**The pressure required for a set mean nearest-neighbour distance in LaZn2 (Imma)**

The task is to determine the pressure that brings the mean nearest-neighbour distance of LaZn2 (Imma) to 2.65 Å, allowing a deviation of 0.01 Å. Each run is a PBEsol calculation in VASP. Consider only 0, 2, 4 and 6 GPa, since runs at any other setting are not possible here.

Start with 0 GPa. The result is 2.76 Å. With the value too high, the next setting is chosen on the side indicated by the fact that pressure usually brings the atoms closer together. This is 4 GPa, and the result is 2.68 Å.

The line through the two most recent results meets the target at roughly 5.5 GPa. Rounded to an available setting, this is 6 GPa, giving 2.65 Å. The tolerance is satisfied, and the search is complete.